The aim is to find the strain along [010] under uniaxial stress at which HfMo2N3 (C2/m) has a volume per atom of 10.78 Å³, to within 0.01 Å³. I use PBE in Quantum ESPRESSO. The settings I can compute are limited to -1.6, -0.8, 0, +0.8 and +1.6 %.

At 0 %, the result is 10.69 Å³. So far the result is too low. Because stretching a crystal usually gives it more volume, the next run used +1.6 %. It gives 10.78 Å³. This result lies within the tolerance of the target, and I stop after two runs.